## Finding the biaxial strain in the (001) plane that gives Nb3Al5 (Pmmm) the wanted strain normal to the plane

We need the biaxial strain in the (001) plane that brings the strain normal to the plane of Nb3Al5 (Pmmm) to 1.4 %, within 0.1 %. Runs are made with PET-OMat-S in UPET. We can run at -1.5, -0.75, +0.75 and +1.5 % and at no other setting.

First run, at +0.75 %: −0.7 %.

Current result: too low. From physics, a crystal that is stretched in a plane usually gets thinner across it. So the search moves to −1.5 %. Result: 1.4 %.

This falls within the tolerance, and the search is done.